We searched for the strain along [001] under uniaxial stress at which HfWO4 (Pc) had a volume per atom of 11.065 Å³, allowing a deviation of 0.005 Å³. All runs used PBE in CP2K 2026.2. We restricted ourselves to 0, +1, +2 and +3 %, because no calculations could be carried out at any other setting.

Our first run was at +2 %. It gave 11.033 Å³.

We were too low at this stage. Since stretching a crystal usually gives it more volume, we moved to +3 %, on the side that should correct this. That run gave 11.062 Å³. The value lay within the tolerance, and the search was complete after two runs.